**Selecting a crystal from crystals of space group R-3m by its bulk modulus**

Here 14 crystals of space group R-3m are screened for a bulk modulus of 285 GPa, within 7 GPa. The bulk modulus of each candidate is computed separately with rev-vdW-DF2 in CP2K. The mean nearest-neighbour distance of each candidate is known from earlier calculations. The following table lists these values.

| candidate | mean nearest-neighbour distance (Å) |
|---|---|
| CdBr2 | 2.83 |
| GeSe | 2.60 |
| MgAl | 3.00 |
| Sb2Se3 | 2.89 |
| Zr2Si | 2.63 |
| Ga2Te2Se | 2.77 |
| Sb2S3 | 2.76 |
| Hf3TiTe8 | 2.85 |
| CdI2 | 3.04 |
| ZrTaC2 | 2.26 |
| CsSr4 | 4.28 |
| Bi2TeS2 | 2.90 |
| Sc2Te2Se | 2.83 |
| ScInN2 | 2.28 |

The choice of candidates rests on earlier results for crystals of space group R-3m. In these, the bulk modulus is mostly lower where the mean nearest-neighbour distance is larger. Hf3TiTe8 is calculated first. The result is 29 GPa. A result that is too low calls for a smaller mean nearest-neighbour distance. The candidate ZrTaC2 has 2.26 Å. It yields 283 GPa. This crystal is therefore the one that was sought.